The task: among 13 crystals that contain zinc, find one with a maximum zone-centre phonon frequency without LO shift of 243 cm⁻¹, within 20 cm⁻¹. Each candidate is calculated in turn with PBEsol in the unnamed plane-wave code. Each candidate comes with a known mean atomic mass:

| candidate | structure | mean atomic mass (u) |
|---|---|---|
| Mg2ZnHgSe4 | P4mm | 78.8 |
| KZnInH6 | P-6m2 | 25.0 |
| MgZn3O4 | Cm | 35.6 |
| ScZnAlO4 | Imma | 28.8 |
| Zn2Pb2TeSe2S | P3m1 | 107.8 |
| MgZn3SeS3 | R3m | 49.4 |
| Mg3Zn2Hg3Se8 | Cmm2 | 89.8 |
| Zn3Hg2SeS4 | I-4m2 | 80.5 |
| Zn2GaCuTe4 | I-42m | 96.8 |
| CaMg2ZnCd2S6 | Cm | 47.6 |
| Zn2CdWO6 | Imm2 | 52.3 |
| ZnPd5Se | P4/mmm | 96.6 |
| Zn2CdS3 | Imm2 | 56.6 |

For crystals that contain zinc, earlier results help. When the mean atomic mass is higher, the maximum zone-centre phonon frequency without LO shift is mostly lower. The choice follows this trend. The first candidate is MgZn3SeS3. Its maximum zone-centre phonon frequency without LO shift comes out at 355 cm⁻¹. That is too high. So a crystal with a higher mean atomic mass comes next: Zn2CdS3, whose mean atomic mass is 56.6 u. It gives 327 cm⁻¹. A straight line through the last two results puts the target at a mean atomic mass of about 78.2 u. Of those left, Mg2ZnHgSe4 comes nearest, at 78.8 u. It gives 229 cm⁻¹. That is close enough to 243 cm⁻¹. The search ends after three runs.